## Pressure as a control parameter for the density of AlGaIn2S6 (P-6m2)

For AlGaIn2S6 (P-6m2), the pressure required to bring the density to 4.166 g/cm³, within 0.005 g/cm³, was established by a series of PET-OMAD-S calculations with UPET. The search is limited to the values 0, 0.5, 1 and 2 GPa, at which calculations can be performed.

The first calculation, performed at 2 GPa, yielded 4.264 g/cm³. The value obtained so far was too high. Since pressure raises the density, the search moved to 0.5 GPa, which gave 4.190 g/cm³. The target is reached at about 0.01 GPa according to a straight line through the last two results. At 0 GPa, the closest available setting, 4.164 g/cm³ was found. With this value, the target is reproduced within the tolerance, and the search was terminated.